## Finding the share of Cd replaced by Mn that gives Cd2SeS (P-4m2) a chosen maximum gap near the Fermi level

At what share of Cd replaced by Mn does the maximum gap near the Fermi level of Cd2SeS (P-4m2) reach 0.30 eV, to within 0.02 eV? We answer this with PBEsol calculations in Quantum ESPRESSO. Calculations are available only at 0, 6.25, 12.5 and 25 %, so the answer has to be one of these settings.

Starting at 12.5 %, we find 0.37 eV. Too high so far. Since one run alone does not show which way to go, a second one follows at 25 %, yielding 0.31 eV. This lies within the tolerance, so 0.30 eV counts as reached after two runs in total.